Finding the biaxial strain in the (001) plane that gives SrTiMnSe4 (Imma) a target volume per atom

At what biaxial strain in the (001) plane does the volume per atom of SrTiMnSe4 (Imma) reach 24.6 Å³, within 0.1 Å³? We answer this with PBEsol calculations in VASP 6.6.1. We can carry out calculations at -3, -1.5, 0, +1.5 and +3 %, and at no other settings.

Starting at 0 %, we obtain 25.0 Å³. At this stage the value is too high. Given that stretching a crystal usually gives it more volume, the next setting is −1.5 %, at 24.6 Å³. That falls within the tolerance, which ends the search after two runs.